### Finding a crystal with a chosen elastic constant C33 among crystals that contain rubidium

Which of 10 crystals that contain rubidium has an elastic constant C33 of 386.61 GPa, within 10.00 GPa? We calculate the elastic constant C33 for one candidate at a time, using SevenNet-l3i5+D3(BJ) in SevenNet. For every candidate, the formation energy is already known from earlier calculations. Here they are.

<table>
<tr><th>candidate</th><th>structure</th><th>formation energy (eV/atom)</th></tr>
<tr><td>RbLiIBr</td><td>R3m</td><td>-1.675</td></tr>
<tr><td>Rb3Ta3B2O12</td><td>P-62m</td><td>-2.663</td></tr>
<tr><td>RbHf2AlO6</td><td>P4/mmm</td><td>-2.958</td></tr>
<tr><td>RbTlO</td><td>P4/nmm</td><td>-0.864</td></tr>
<tr><td>CsRbCl2</td><td>P4/mmm</td><td>-2.076</td></tr>
<tr><td>RbGaH8N4</td><td>P4/n</td><td>-0.436</td></tr>
<tr><td>RbLiBrCl</td><td>R3m</td><td>-1.873</td></tr>
<tr><td>RbHf2AlS6</td><td>P4/mmm</td><td>-1.342</td></tr>
<tr><td>RbNaI2O8</td><td>R-3m</td><td>-0.784</td></tr>
<tr><td>RbInH8N4</td><td>P4/n</td><td>-0.341</td></tr>
</table>

Earlier results for crystals that contain rubidium show that those with a higher formation energy mostly have a lower elastic constant C33. We use this to guide the choice.

We begin with CsRbCl2. Its elastic constant C33 comes out as 39.09 GPa. The result falls short of the target. So we look for a lower formation energy and take RbHf2AlO6, with -2.958 eV/atom. Its result is 382.91 GPa. This is within the tolerance of the target, so this crystal is the one we were looking for.